For ZnCu (R-3m), we look for the share of Zn replaced by Pd that brings the lattice parameter a to 4.121 Å, allowing a deviation of 0.004 Å, and we do so by running PBEsol calculations in Quantum ESPRESSO. The calculations, however, can be carried out only at 0, 33.3, 66.7 and 100 %, so any answer has to come from among these settings.

Starting at 0 %, we obtain 4.102 Å.

A value that is too low at an end of the range tells us which way to go, since settings exist on one side only. The next step is 66.7 %, and this run gives 4.159 Å.

The straight line through the two most recent runs crosses the target at about 22 %. Taking the closest available setting, 33.3 %, we find 4.121 Å.

The result therefore lies close enough to the target of 4.121 Å, and we stop after three runs.